The question is which of 11 crystals of three elements has a Fermi velocity of 4.929 ×10⁵ m/s, within 0.200 ×10⁵ m/s. I calculate the Fermi velocity with rVV10 in VASP, one candidate at a time. Before these calculations, all structures had been relaxed with PBE.

Known values of the mean atomic mass for all candidates:

| candidate | structure | mean atomic mass (u) |
|---|---|---|
| HgSbO2 | R-3m | 89 |
| HgSbS2 | R-3m | 97 |
| TaSiC2 | P-4m2 | 58 |
| VSiC2 | P-4m2 | 26 |
| HfTaC2 | R3m | 96 |
| Ti2AlGa | P4/mmm | 48 |
| Zn2PdPt | P4/mmm | 108 |
| HgSbSe2 | R-3m | 120 |
| NbSiC2 | P-4m2 | 36 |
| Zn2FePd | P4/mmm | 73 |
| TaVC2 | P4/mmm | 64 |

I picked the candidate using earlier results for crystals of three elements, where the Fermi velocity is mostly higher when the mean atomic mass is higher.

The first candidate is NbSiC2, with a Fermi velocity of 3.375 ×10⁵ m/s. The value lies below the target, which points to a higher mean atomic mass. The next candidate is TaVC2, with 64 u, and it yields 5.079 ×10⁵ m/s. That is within tolerance of the target, so this is the crystal the search was for.